This part of the work searches over strain along [001] under uniaxial stress for AlB2N3 (Cm) until its band gap matches 2.826 eV to within 0.005 eV, using PBE calculations in VASP 6.6.1. The available settings are -1, 0, +1 and +2 %, and nothing in between can be run.

The first run, at 0 %, gives 2.786 eV.

This falls short of the target, and a single run gives no direction, so we added a run at +1 %. The result is 2.823 eV. That result falls inside the tolerance, which completes the search.